The aim is to find the biaxial strain in the (11-20) plane at which the band gap of Si2GeN4 (R3m) equals 2.487 eV, within a tolerance of 0.020 eV. The calculations use LDA in Quantum ESPRESSO. The set of settings at which calculations were possible is limited to 0, +1.2, +2.4 and +3.6 %.

At 0 %, the initial run yields 2.546 eV. A value that is too high at an extreme setting leaves only one direction open. Accordingly, +1.2 % was examined next, and it gave 2.452 eV. Between the adjacent settings 0 % and +1.2 % the result passes the target of 2.487 eV, but neither lies within the tolerance. The nearest result is that of +1.2 %, namely 2.452 eV. By linear interpolation, the target would be reached at about +0.8 %.